HfTiSe2S2 (single layer): finding the biaxial strain in its plane that gives a wanted film height

The question is which biaxial strain in its plane gives HfTiSe2S2 (single layer) a film height of 2.94 Å, within 0.01 Å. It was answered by calculations with PET-OMat-S in UPET. Calculations are available only at the following settings: 0, +1.5, +3 and +6 %.

The first run, at +6 %, gives 2.85 Å. The first run sat at one end of the available settings and its value came out too low. That leaves only the settings on one side, so the next run uses +1.5 %, which gives 2.99 Å. A straight-line estimate through the last two runs lands at about +3.1 %. Since +3 % is the nearest available setting, that was run next, giving 2.94 Å. The search is finished: the result lies within the tolerance, reached in three runs.